At which strain along [1-100] under uniaxial stress does the uniaxial stress of CdSnS3 (R3m) reach -1.138 GPa, within 0.200 GPa? Calculations with PBE+D3(BJ) in GPAW are used to find out. Runs can be done only at -3, -1.5, +1.5 and +3 %, and at no other settings.

First up is -1.5 %, giving -0.795 GPa.
-3 % comes next, because the value is too high and more stretching needs more tensile stress. This run gives -1.714 GPa.
No setting hits the target. -3 % and -1.5 % are neighbouring settings whose results bracket -1.138 GPa, but neither is within tolerance. The closer one is -1.5 %, at -0.795 GPa, and a straight line between the two results crosses -1.138 GPa at about -2.1 %.